### Finding the thickness of a film with (010) faces that gives SrW2O6 (C2/m) the electron affinity we want

This example shows how to search for the thickness of a film with (010) faces that brings the electron affinity of SrW2O6 (C2/m) to 3.88 eV, within 0.04 eV. Each run is a PBEsol calculation in the unnamed plane-wave code. Each calculation has to use one of the settings listed here: 4.4, 8.8, 13.2 and 17.6 Å.

At 13.2 Å, the first run comes out at 4.60 eV. Too high, then. One run alone does not show the direction, so we also run at 17.6 Å, which gives 4.64 eV. That was the wrong direction, so the next run is at 8.8 Å, on the opposite side. The result is 4.34 eV. Since the last step did not go far enough, we carry on in the same direction to 4.4 Å and obtain 3.88 eV. That falls within the tolerance, and the search is complete.